# Pressure and the density of Ta2Re2Te7Se (P3m1)

At which pressure does the density of Ta2Re2Te7Se (P3m1) reach 9.41 g/cm³, within 0.04 g/cm³? Calculations with rVV10 in the unnamed code answer this. Only the settings 0, 1.5, 3 and 4.5 GPa are available for runs.

The first run, at 0 GPa, gives 8.80 g/cm³. A value that is too low calls for a change of setting. Since pressure raises the density, the change went toward 1.5 GPa. This gave 9.12 g/cm³.

By a linear estimate from the last two runs, the target lies near 2.9 GPa. The closest setting is 3 GPa. Its result is 9.39 g/cm³. The result lies within the tolerance. No further runs are needed.